To find the isotropic strain that brings the band gap of BeTe (zinc blende) to 2.05 eV (within 0.04 eV), I ran a series of r2SCAN calculations with the unnamed code. You can't pick an arbitrary value here. Runs are possible only at -5.73, -3.96, 0 and +4.67 %.

At 0 % the result is 2.38 eV. Too high, but a single run doesn't show the trend. A second run at -5.73 % gives 1.88 eV.

The linear estimate through the last two runs is about -3.8 %. Running the nearest setting, -3.96 %, gives 2.05 eV. The result is within the tolerance around the target, which ends the search after three runs.